For NiCu2 (I4/mmm), the share of Cu replaced by Ag is sought at which the density equals 10.239 g/cm³ to within 0.060 g/cm³. The runs were made in VASP 6.6.1 with PBEsol. For this question, results can be obtained at 0, 25, 50, 75 and 100 % only.

A first run was made at 100 %, giving 10.494 g/cm³.

As the value from the first run, made at the edge of the available settings, was too high, only settings on one side are left to be considered. The run with 50 % gives 9.973 g/cm³.

A linear estimate from the last two runs places the target near 76 %. The closest available setting is 75 %, where 10.225 g/cm³ was obtained.

The tolerance is met, so the search is ended here.